Using VASP 6.6.1 with PBE, I determine which of 11 films with (11-20) faces has an electron affinity of 2.2 eV, to within 0.1 eV, by calculating one candidate after another. For the structures, I used those obtained earlier by relaxation with PBEsol. Before starting, I collect the known band gap of each candidate from earlier calculations in a table.

```
candidate         crystal structure                    film  band gap (eV)
Hg2PBr(11-20)                   R3m                   8.6 Å           1.21
InN(11-20)                 wurtzite                  10.6 Å           0.37
ScAl2B3N6(11-20)                  –  8 Å, Sc at the surface           1.80
ScAlGaN3(11-20)                P3m1                   9.7 Å           1.94
SiGe(11-20)                    P3m1         5.9 Å, H-capped           1.50
Cd2SeS(11-20)                  P3m1                   8.4 Å           1.78
SiC(11-20)                 wurtzite        10.8 Å, H-capped           2.78
Cd3TeSeS(11-20)                P3m1                   4.3 Å           2.02
GaInAs2(11-20)                 P3m1                  10.3 Å           0.96
MnZnSe2(11-20)                 P3m1                   8.1 Å           0.52
Sc2TeSeO(11-20)                 R3m                   5.5 Å           1.36
```

Among films with (11-20) faces, a larger band gap has mostly gone with a smaller electron affinity in earlier results. I let this guide my choice.

I start with ScAlGaN3(11-20). Its electron affinity comes out as 2.6 eV. Since the result exceeds the target, I choose Cd3TeSeS(11-20), with a larger band gap of 2.02 eV. It yields 3.6 eV. For Cd3TeSeS(11-20), the value went the wrong way, contrary to the rule of thumb, so the band gap does not decide everything. I go on. With the result above the target, I go to a larger band gap and calculate SiC(11-20) (2.78 eV). It gives 2.3 eV. This is the crystal sought. The search is complete.